**Pressure as a control parameter for the effective hole mass of HfSnS4 (P-3m1)**

At which pressure does the effective hole mass of HfSnS4 (P-3m1) reach 0.623 mₑ, within 0.007 mₑ? This section answers the question with PBE+D3(BJ) calculations in VASP. Calculations are available only at 0, 0.5, 1 and 2 GPa.

At 0 GPa, the starting point, the value is 0.722 mₑ. A value that is too high at the extreme setting of the range leaves only one direction open. The search continued with 0.5 GPa and obtained 0.675 mₑ. From a linear estimate through the last two points, the target lies at about 1.05 GPa. The next run therefore uses 1 GPa and gives 0.627 mₑ. The value falls within the tolerance, which ends the search after three runs.

For reference, the runs described above are listed below in the sequence in which they were made.

```
pressure (GPa)  hole mass (mₑ)
0                        0.722
0.5                      0.675
1                        0.627
```